The question was at which share of Te replaced by Se the band gap of InSbTe3 (single layer) reaches 0.30 eV, within 0.02 eV. I answered it with PBEsol calculations in CP2K. Keep in mind that the calculations can only be done at 0, 16.7, 66.7, 83.3 and 100 %.

I started at 66.7 %, which gave 0.56 eV. The value was above the target, so I added a run at 16.7 % to see the direction. That gave 0.30 eV. Since that falls inside the tolerance, no further runs were needed. In total it took two runs.